### Determination of the biaxial strain in the (0001) plane required for a given volume per atom of BAs (P6_3/mmc)

This section determines, by calculation with r2SCAN+rVV10 in VASP 6.6.1, the biaxial strain in the (0001) plane that gives BAs (P6_3/mmc) a volume per atom of 18.66 Å³ to within 0.04 Å³. At settings other than -1, -0.5, 0, +0.5 and +1 %, no runs could be done.

Starting at 0 %, one obtains 18.45 Å³. It is known that stretching a crystal usually gives it more volume. With the current value too low, the search therefore moves to +1 %, where the result is 18.83 Å³. A straight line through the last two runs reaches the target at about +0.55 %. The nearest available setting is +0.5 %, which gives 18.64 Å³. The deviation from the target is now within the tolerance, and the search is concluded.